For W2Mo2SeS7 (Pm), we look for the biaxial strain in the (001) plane at which the mean nearest-neighbour distance equals 2.3977 Å to within 0.0007 Å. Each run uses PBE+D3(BJ) in VASP 6.6.1. Calculations can be done at -2.4, -1.6, -0.8 and 0 % only, which sets the resolution of the answer.

The search begins at 0 %, which gives 2.4116 Å. Setting -0.8 % is tried next and gives 2.4066 Å. The choice follows from the last result being too high, since stretching a crystal usually moves its atoms apart. From the last two runs, a linear estimate gives -2.22 %. At -2.4 %, the closest available setting, the result is 2.3973 Å. The result is close enough to 2.3977 Å, and no further runs are needed.